## The volume per atom of ZrTi3O8 (C2/m) as a function of share of Ti replaced by Hf

We look for the share of Ti replaced by Hf at which the volume per atom of ZrTi3O8 (C2/m) reaches 12.76 Å³, within 0.08 Å³, using optB88-vdW in SIESTA. We can run at 0, 33.3, 66.7 and 100 % only.

Starting at 66.7 %, the calculation yields 12.25 Å³. Too low so far. To find the right direction, a second run at 100 % is made, giving 12.78 Å³. That is close enough to the target of 12.76 Å³, and the search stops here.